This search looks for the strain along [111] under uniaxial stress at which Ni (fcc) reaches a uniaxial stress of 2.7 GPa, within 0.5 GPa. I ran the calculations with TPSS in VASP. Calculations can be carried out at -1.5, -0.75, +0.75 and +1.5 % and at no other setting.

At -0.75 %, the first result was -2.7 GPa.
The last value was too low. Because more stretching needs more tensile stress, I chose +0.75 % for the next run, and it gave 2.7 GPa.
The result lies within the tolerance of the target, so no further runs are needed.